Strain along [001] under uniaxial stress that gives Nb2O5 (Pmmn) the wanted minimum direct gap

This run series determines the strain along [001] under uniaxial stress at which the minimum direct gap of Nb2O5 (Pmmn) reaches 3.01 eV, within 0.02 eV. Each run is a PBEsol calculation in the unnamed code. Calculations are restricted to the settings -2, -1, 0, +1 and +2 %.

A first calculation is made at 0 %. It returns 2.89 eV. The value is too low. One run is not enough to know which way to go. A second run at -1 % provides this. It gives 2.77 eV.

A straight line through the last two runs reaches the target at about +1.0 %. The nearest available setting is +1 %. The run at +1 % gives 3.01 eV. The result is close enough to the target. The search finishes after three runs.